**Finding the biaxial strain in the (001) plane that gives AlGaPN (Cm) a wanted density**

For AlGaPN (Cm), we search for the biaxial strain in the (001) plane that yields a density of 3.765 g/cm³, allowing a deviation of 0.006 g/cm³. Each trial is a calculation with MACE-MPA-0 in MACE. For this question we are restricted to runs at -1.6, -0.8, 0, +0.8 and +1.6 %.

A first calculation at 0 % returns 3.828 g/cm³. The result up to this point is too high. It is known that stretching a crystal usually lowers its density, so the setting has to be shifted accordingly, and with +1.6 % the calculation gives 3.764 g/cm³. Since this is within the tolerance, no further runs are needed, and the search ends after two runs. If we interpolate between the calculated points, the value of exactly 3.765 g/cm³ corresponds to roughly +1.575 %.